We sought the biaxial strain in the (11-20) plane at which the density of SiGe6Sn5 (P3m1) reaches 5.461 g/cm³, within 0.006 g/cm³, using SevenNet-0+D3(BJ) calculations in SevenNet 0.13.0. Calculations are available only at -3, -2, -1 and 0 %.

We started at 0 % and obtained 5.341 g/cm³. So far the result is too low. It is known that stretching a crystal usually lowers its density. The search therefore moves to -2 %. There the value is 5.420 g/cm³. A straight line through the last two runs reaches the target at about -3.0 %. The nearest available setting is -3 %, which gave 5.460 g/cm³. This meets the tolerance. In total, the search required three runs.